Among 15 films that contain gallium, I want one whose electron affinity is 4.40 eV, within 0.04 eV. I run r2SCAN in GPAW 26.7.0, one candidate after another. All structures had been relaxed with LDA first.

From previous calculations, the candidates have the following band gaps:

```json
[
  {"candidate": "Ga2O3(100)", "crystal structure": "–", "film": "12 Å, Ga at the surface", "band gap (eV)": 3.112},
  {"candidate": "Ga3InO6(100)", "crystal structure": "–", "film": "12 Å, In at the surface", "band gap (eV)": 2.886},
  {"candidate": "GaP(11-20)", "crystal structure": "wurtzite", "film": "7.6 Å", "band gap (eV)": 2.052},
  {"candidate": "AlGa3O6(100)", "crystal structure": "–", "film": "12 Å, Al at the surface", "band gap (eV)": 3.512},
  {"candidate": "GaAs(110)", "crystal structure": "Pa-3", "film": "12.2 Å", "band gap (eV)": 0.478},
  {"candidate": "GaCuSe2(110)", "crystal structure": "I-42d", "film": "7.8 Å", "band gap (eV)": 1.494},
  {"candidate": "Ga3SbAsP(100)", "crystal structure": "Imm2", "film": "10.1 Å", "band gap (eV)": 0.672},
  {"candidate": "GaBP2(11-20)", "crystal structure": "R3m", "film": "7.0 Å", "band gap (eV)": 0.998},
  {"candidate": "Ga3AsP2(100)", "crystal structure": "I-4m2", "film": "7.7 Å", "band gap (eV)": 1.315},
  {"candidate": "Ga3In2N5(110)", "crystal structure": "–", "film": "8 Å, In at the surface", "band gap (eV)": 0.283},
  {"candidate": "GaN(110)", "crystal structure": "–", "film": "8 Å, Ga at the surface", "band gap (eV)": 2.111},
  {"candidate": "GaInBiAs(11-20)", "crystal structure": "P3m1", "film": "4.3 Å", "band gap (eV)": 1.623},
  {"candidate": "Ga3AlAs4(010)", "crystal structure": "Cm", "film": "9.9 Å", "band gap (eV)": 1.637},
  {"candidate": "GaInAsP(11-20)", "crystal structure": "R3m", "film": "8.1 Å", "band gap (eV)": 1.463},
  {"candidate": "GaAlAs2(010)", "crystal structure": "Cm", "film": "11.9 Å", "band gap (eV)": 1.685}
]
```

Earlier results for films that contain gallium show that those with a larger band gap mostly have a smaller electron affinity. I use this to choose candidates.

Starting with GaInBiAs(11-20): 3.49 eV. Too low a result was obtained, and the next candidate, Ga3In2N5(110), was picked for its smaller band gap of 0.283 eV. Its result is 4.39 eV. So this is the one, and I stop here.